## A target Debye temperature among crystals of two elements

The question is which of 9 crystals of two elements reaches a Debye temperature of 236.0 K, with a tolerance of 10.0 K. vdW-DF-cx calculations in SIESTA test one candidate at a time.

From earlier calculations, the volume per atom of every candidate is already known.

| candidate | structure | volume per atom (Å³) |
|---|---|---|
| CdTe | rock salt | 27.6 |
| Mg2Si | antifluorite | 21.8 |
| PbSe | rock salt | 29.4 |
| NbMo2 | Fmmm | 16.1 |
| PbS | rock salt | 26.5 |
| SiC | P6_3mc | 10.6 |
| PbTe | rock salt | 34.4 |
| ZnO | wurtzite | 12.1 |
| GeS2 | I-42d | 22.6 |

Within crystals of two elements, volume per atom and Debye temperature mostly move in opposite directions in earlier results, with a larger volume per atom giving a lower Debye temperature. This guides which candidate comes next.

First up is CdTe, with a result of 205.8 K. Since the value is too low, GeS2 follows, with its smaller volume per atom of 22.6 Å³. The result is 267.2 K. The last two results, joined by a straight line, suggest a volume per atom of about 25.1 Å³. Among the remaining crystals, PbS at 26.5 Å³ is closest. It gives 229.0 K. This crystal is the one that was looked for, so the search ends here.